**Screening crystals that contain indium for a given band gap**

The task is to find a band gap of 0.374 eV, within 0.090 eV, among 16 crystals that contain indium. Candidates are calculated one at a time using r2SCAN in GPAW 26.7.0. The crystal structures had been relaxed with PBE before these calculations.

For every candidate, the mean atomic mass is known beforehand and given below.

\begin{tabular}{lrr}
\hline
candidate & structure & mean atomic mass (u) \\
\hline
In3SbAsP & P3m1 & 95.35 \\
Al2GaInN4 & P-42m & 36.82 \\
AlGaInSb3 & P3m1 & 96.13 \\
AlGa2InAs4 & Cm & 72.62 \\
GaInP2 & Pmn2\_1 & 61.62 \\
Al3InP2N2 & Pm & 35.72 \\
GaIn2N3 & Cc & 56.90 \\
In2AsP & P-4m2 & 83.88 \\
InAlN2 & P4/mmm & 42.45 \\
KInPt & half-Heusler & 116.33 \\
InP & NiAs type & 72.90 \\
GaInS3 & R32 & 56.14 \\
GaInSbAs & Pmm2 & 95.31 \\
GaInAsN & P3m1 & 68.37 \\
AlIn4P5 & I-4 & 64.11 \\
Al2GaInO6 & P-6m2 & 33.45 \\
\hline
\end{tabular}

Candidates are chosen using a trend seen in earlier results for crystals that contain indium. Those with a higher mean atomic mass mostly show a smaller band gap. We begin with Al2GaInN4, which gives 2.265 eV. Since the value is above the target, we turn to GaInSbAs, with a higher mean atomic mass of 95.31 u. It returns 0.000 eV. Linear estimate from the last two results: a mean atomic mass of about 85.65 u. The nearest remaining candidate, In2AsP at 83.88 u, gives 0.309 eV. That meets the target of 0.374 eV within the tolerance. The search ends here, after three runs.